At which pressure does the lattice parameter a of Cs2Pb2I3Cl3 (P-4m2) come to 5.76 Å, to within 0.02 Å? This question is addressed through r2SCAN+rVV10 calculations carried out in the unnamed plane-wave code. Calculations can be carried out only at the following settings: 0, 1.5, 3 and 6 GPa.

The initial run was made at 6 GPa and produced 5.60 Å.

The value obtained so far is too low. Since pressure usually shortens the lattice parameters, the next run was made at 1.5 GPa, which gives 5.86 Å.

A straight line through the last two runs reaches the target at about 3.2 GPa. The nearest available setting is 3 GPa, which gave 5.76 Å.

The tolerance is met, and the search is accordingly closed.

The runs described above are listed below in the order in which they were carried out.

| pressure (GPa) | a (Å) |
|---|---|
| 6 | 5.60 |
| 1.5 | 5.86 |
| 3 | 5.76 |